# Which share of Ga replaced by Al gives the wanted lattice parameter c for Ga2O3 (C2/m)

I looked for the share of Ga replaced by Al at which Ga2O3 (C2/m) has a lattice parameter c of 5.756 Å, within 0.010 Å. The runs used MACE-MPA-0 in MACE. Keep in mind that the settings are limited to 0, 25, 50, 75 and 100 %.

The first run, at 100 %, gave 5.673 Å. Since the first setting sits at the edge of the range and fell short, only one direction is open. I ran 75 % next. The result is 5.722 Å. From the last two runs, a linear estimate gives roughly 58 %. So I ran 50 %, the nearest setting. That gave 5.762 Å. This lies within the tolerance of the target. The search took three runs.